We look for a crystal with a density of states near the Fermi level of 0.52 states/eV per atom within 0.01 states/eV per atom among 8 crystals that contain bismuth. Each candidate gets its own r2SCAN+D3(BJ) calculation in GPAW. The calculations start from structures already relaxed with PBEsol.

The mean atomic mass is known beforehand for every candidate, as the table shows.

| candidate | structure | mean atomic mass (u) |
|---|---|---|
| Cu3Ag3SnBi | Pmm2 | 105.2 |
| Li2CuBi | Heusler | 71.6 |
| BiAs | zinc blende | 142.0 |
| LaBi3 | Cu3Au type | 191.5 |
| CuAgAuBi | P3m1 | 144.3 |
| GaIn3Bi4 | I-42m | 156.3 |
| AlGaBi2 | P3m1 | 128.7 |
| CaBi2 | Cmcm | 152.7 |

For crystals that contain bismuth, earlier results link a higher mean atomic mass mostly to a higher density of states near the Fermi level. We pick candidates with this in mind. We start with BiAs, which gives 0.43 states/eV per atom. We need a higher mean atomic mass and take CaBi2, with 152.7 u. It returns 0.34 states/eV per atom. The result for CaBi2 moves away from the target, against the rule of thumb, so the mean atomic mass is not all that counts. The search continues. We need a higher mean atomic mass and take LaBi3, with 191.5 u. It returns 0.52 states/eV per atom. With this the target 0.52 states/eV per atom is reached, and this crystal is our answer. The search uses three runs.